### Finding a target band gap among crystals that contain niobium

The target is a band gap of 2.079 eV, with a tolerance of 0.100 eV, among 15 crystals that contain niobium. Each candidate is calculated separately with SCAN in VASP 6.6.1. All geometries come from an earlier relaxation with PBEsol.

Every candidate has a known mean atomic mass, shown in the following table.

| candidate | mean atomic mass (u) |
|---|---|
| NbMoN2 (P3m1) | 54 |
| NaNbO3 (cubic perovskite) | 33 |
| LiNbO3 (R3c) | 30 |
| Ba2SrNb3O9 (Cmmm) | 52 |
| NbNO (I4_1md) | 41 |
| TaNbO5 (I4mm) | 51 |
| YNbO4 (P2_1/c) | 41 |
| ZrNbO4 (P2_1/m) | 41 |
| NaLiNb2O6 (R3) | 31 |
| TiNbC2 (P4/mmm) | 41 |
| ScNbPb2O6 (Fm-3m) | 65 |
| NbPbS2 (P6_3/mmc) | 91 |
| Ti3NbSi4 (Pmmm) | 44 |
| NaNbO3 (P4mm) | 33 |
| NbAlC2 (P3m1) | 36 |

Among crystals that contain niobium, a higher mean atomic mass has mostly gone with a smaller band gap in earlier results, so the next candidate is chosen accordingly.

For LiNbO3, the first candidate, the result is 3.867 eV. The result is above the target, so I moved to a crystal with a higher mean atomic mass, namely Ba2SrNb3O9 at 52 u. It gives 0.000 eV. That is too low, so the next pick has a lower mean atomic mass: NaLiNb2O6, with 31 u. It gives 3.579 eV. That is too high, so the next pick has a higher mean atomic mass: TaNbO5, with 51 u. It gives 1.691 eV. A straight line through the last two results puts the target at a mean atomic mass of about 47 u. Of the remaining candidates, Ti3NbSi4 comes closest with 44 u, and it gives 0.000 eV. Against the rule of thumb, Ti3NbSi4 took the value further from the target. Clearly the mean atomic mass does not decide everything, and the search continues. To bring the value up, the next candidate has a lower mean atomic mass: NaNbO3 (cubic perovskite) (33 u). The result is 2.067 eV. That result is within the tolerance of the target, so this is the crystal the search was after.